# Finding the pressure that gives Zn2HgSn (F-43m) a chosen volume per atom

The aim is a volume per atom of 20.332 Å³ for Zn2HgSn (F-43m), within 0.050 Å³, and the setting to vary is the pressure. Each run is a PBE calculation in SIESTA. I can only run the calculation at 0, 1, 2, 3 and 4 GPa, so I will restrict the search to these settings.

The first run, at 0 GPa, gives 20.552 Å³. I have a value that is too high. Because pressure lowers the volume per atom, the next setting to try is 1 GPa, and it yields 20.320 Å³. The result lies within the tolerance of the target, so I am done after two runs. For exactly 20.332 Å³, interpolation between the runs gives about 0.95 GPa.